Using PBEsol in Quantum ESPRESSO, we look for the thickness of a film with (010) faces at which TiSi (Pnma) has a work function of 4.33 eV, give or take 0.02 eV. The workflow can run calculations only at 3.6, 5.4, 7.2 and 9.1 Å.

Our first setting is 7.2 Å. The result is 4.01 eV.
The value is too low. With only one run we cannot tell the direction, so we try 3.6 Å next and get 4.33 eV.
This meets the target within the tolerance, and the search is complete after two runs.